Which of 12 crystals of three elements has a minimum direct gap of 0.648 eV, within 0.100 eV? To find out, I calculated the minimum direct gap of the candidates one at a time with PBEsol in the unnamed code. For each candidate, the mean nearest-neighbour distance has been calculated previously and is given in the following table.

```
candidate          mean nearest-neighbour distance (Å)
K2TeCl6 (Fm-3m)                                  2.765
AuBiF4 (Cmmm)                                    2.281
Ge2SiN4 (Cc)                                     1.782
Al5CuSe8 (F-43m)                                 2.430
Li4SO (P-43m)                                    1.846
HfSO (P2_13)                                     2.231
Al2SbAs (R3m)                                    2.526
TlBiS2 (P6_3/mmc)                                2.903
HfPbO3 (R3m)                                     2.107
Ag2SiSe3 (Cmc2_1)                                2.372
Zn4SeS3 (P-43m)                                  2.340
AlGa2N3 (P6_3mc)                                 1.919
```

In earlier results for crystals of three elements, the mean nearest-neighbour distances and minimum direct gaps mostly move in opposite directions, a larger mean nearest-neighbour distance going with a smaller minimum direct gap. I used this when choosing among the candidates. Starting with TlBiS2, I obtained a minimum direct gap of 0.354 eV. As the value was too low, I moved to Al2SbAs, whose mean nearest-neighbour distance of 2.526 Å is smaller. It gave 0.593 eV. The search can stop here, as this crystal matches the target value, 0.648 eV.